A band gap of 1.59 eV, to within 0.20 eV, is sought among 10 crystals of space group I-4. Each candidate in turn is calculated with WC in SIESTA 5.4.2.

For each candidate, the mean nearest-neighbour distance is already known from previous calculations and is tabulated below.

| candidate | mean nearest-neighbour distance (Å) |
|---|---|
| NaGa2AgTe4 | 2.7050 |
| Hf2SiGeO8 | 1.7980 |
| MgGa2Te4 | 2.6776 |
| AlGaAg2Te4 | 2.6676 |
| GaInAg2Te4 | 2.7085 |
| Li2LuYF8 | 1.9648 |
| La8SnPb5 | 3.2456 |
| AlGaAg2S4 | 2.3355 |
| La8Sn5Pb | 3.2294 |
| Al2CdS4 | 2.3175 |

In earlier results for crystals of space group I-4, a smaller band gap was mostly found where the mean nearest-neighbour distance was larger. This relation, limited to crystals of space group I-4, is used to select candidates.

1. The first calculation, for AlGaAg2Te4, yields 0.66 eV.
2. That falls short, so the next candidate is AlGaAg2S4, with a smaller mean nearest-neighbour distance of 2.3355 Å. The calculation gives 1.49 eV.

This is the crystal sought, as its value is close enough to 1.59 eV.